At which strain along [100] under uniaxial stress does the band gap of Li4PbSe2I2 (P4/mmm) come to 0.691 eV, within 0.010 eV? We determine this with WC in FLEUR. The crystal structures come from an earlier relaxation with PBE. The available settings are 0, +1.2, +2.4 and +3.6 %, and no others.

We start at 0 % and obtain 0.794 eV.

A first result above the target at the outermost setting leaves only one direction open. The search therefore turns to +2.4 % and finds 0.666 eV.

With the target between the values at 0 % and +2.4 %, we choose +1.2 % in between and get 0.728 eV.

No available setting meets the target. The neighbours +1.2 % and +2.4 % bracket 0.691 eV, yet both miss it by more than the tolerance. +2.4 % comes closest, at 0.666 eV, and linear interpolation places the target near +1.9 %.